Here the question is which crystal among 11 crystals of space group P3m1 reaches a band gap of 1.7 eV, within 0.2 eV. We calculate the band gap candidate by candidate with HSEsol in VASP. The structures entering these calculations come from an earlier relaxation with r2SCAN. To guide the choice, the table below lists the mean atomic mass of each candidate, which is already known.

| candidate | mean atomic mass (u) |
|---|---|
| YSc3In4N8 | 50 |
| Si5Sn | 43 |
| Hg6Te3Se2S | 148 |
| AlIn2Sb3 | 104 |
| Ga2SbN | 69 |
| ZnSiN2 | 30 |
| AlGaBN3 | 25 |
| B3SbAs2 | 51 |
| Mg4TiSiO8 | 22 |
| Sc3GaIn4N8 | 48 |
| Si7Sn9 | 79 |

The choice of candidates is guided by earlier results for crystals of space group P3m1, in which a higher mean atomic mass mostly comes with a smaller band gap.

We start with Hg6Te3Se2S, whose band gap comes out as 0.0 eV. The result lies below the target. Following the rule of thumb, we pick a crystal whose mean atomic mass is lower, namely Si7Sn9 (79 u), and obtain 0.0 eV. Since we are below the target, the next candidate should have a lower mean atomic mass. We choose Sc3GaIn4N8, whose mean atomic mass is 48 u, and get 1.8 eV. This is the crystal we wanted, found after three runs.